Worked exercise: searching crystals that contain cadmium for a given Young's modulus

There are 12 candidates, all of them crystals that contain cadmium. We want one with a Young's modulus of 81.85 GPa, accurate to 2.00 GPa. The calculations use MACE-MPA-0, run in MACE.

We already know the volume per atom for every candidate from earlier calculations. They are collected in the following table.

```
candidate             volume per atom (Å³)
CdPb3Te2Se2 (P2_1/m)                 31.09
ZnCd2N2 (I4/mmm)                     14.95
CdF2 (fluorite)                      13.81
Cd2MoSiO7 (Cm)                       14.38
Zn2CdSnO4 (Pm)                       14.67
AlCd2Pd (Pm)                         19.34
MgTi2CdO6 (R3)                       11.26
Cd5CuO6 (P31m)                       16.09
TaCd2SbAs4 (Pmm2)                    28.72
MgCd2Co3O6 (P3m1)                    13.67
Cd4B3SbO10 (Cm)                      12.80
MgCdCoO3 (P3m1)                      13.73
```

Earlier results for crystals that contain cadmium show a trend. Those with a larger volume per atom mostly have a lower Young's modulus. We use this to guide the choice.

Step 1: calculate ZnCd2N2. The result is 69.82 GPa.

We are below the target. We therefore move to a smaller volume per atom. The candidate Cd4B3SbO10 has 12.80 Å³ and gives 82.93 GPa.

This lies within the tolerance. The search therefore stops at this crystal.